How I found the pressure for a chosen mean nearest-neighbour distance in CdHg3Te2S2 (P4/mmm)

To find the pressure that brings the mean nearest-neighbour distance of CdHg3Te2S2 (P4/mmm) to 2.8382 Å (within 0.0030 Å), I ran a series of MACE-MPA-0 calculations in MACE 0.3.16. For this I'm restricted to runs at 0, 1.5, 3 and 6 GPa.

I started at 0 GPa and got 2.8536 Å.

The result so far is too high, and pressure usually brings the atoms closer together. That points to 1.5 GPa, and the run there gave 2.8397 Å. That falls inside the tolerance, and the search took two runs in total.